**Crystals of four elements: screening by maximum zone-centre phonon frequency without LO shift**

For 12 crystals of four elements, the maximum zone-centre phonon frequency without LO shift is not yet known. The crystal that reaches 323.4 cm⁻¹, within 10.0 cm⁻¹, is located by calculating the candidates successively with PET-OMat-S+D3(BJ) in UPET. For each of the candidates, the mean nearest-neighbour distance is already known from previous calculations and is shown below.

| candidate | structure | mean nearest-neighbour distance (Å) |
|---|---|---|
| Sc3Al2GaN6 | Amm2 | 1.97 |
| Al2InSbAs2 | I-4m2 | 2.54 |
| Ga3BSbAs3 | Cm | 2.31 |
| HfSn2SeS5 | Cm | 2.57 |
| Al2GaSbP2 | P3m1 | 2.40 |
| Al2GaSbP2 | I-4m2 | 2.43 |
| AlAgSeS | I2_12_12_1 | 2.36 |
| Mo4Te3SeS4 | Pm | 2.48 |
| ScAlGaN3 | Imm2 | 2.07 |
| GeSn3Se6S2 | P-3m1 | 2.66 |
| BeCd2Te2Se | P3m1 | 2.52 |
| BiSbTe2Se | R3m | 3.02 |

For crystals of four elements, previous results indicate that the maximum zone-centre phonon frequency without LO shift is mostly lower where the mean nearest-neighbour distance is larger. The choice of the next candidate is based on this trend.

For Al2GaSbP2 (P3m1), the first candidate, the calculation yields 432.0 cm⁻¹. As the result exceeds the target, the next candidate should have a larger mean nearest-neighbour distance. HfSn2SeS5, with 2.57 Å, gives 326.3 cm⁻¹. This crystal is the one sought, and the search concludes after two runs.